We want to find the pressure at which Si7GeC6 (Cm) has a mean nearest-neighbour distance of 1.8344 Å, within 0.0020 Å. To find it, we use calculations with r2SCAN, carried out in GPAW. Calculations are available only at the following settings: 0, 2, 4 and 8 GPa.

Our starting point is 8 GPa, which gives 1.8218 Å.

The value so far is too low. Since pressure usually brings the atoms closer together, the next setting should lie on the side this indicates, so we try 4 GPa. It gives 1.8336 Å.

This lies close enough to the target, and we stop here.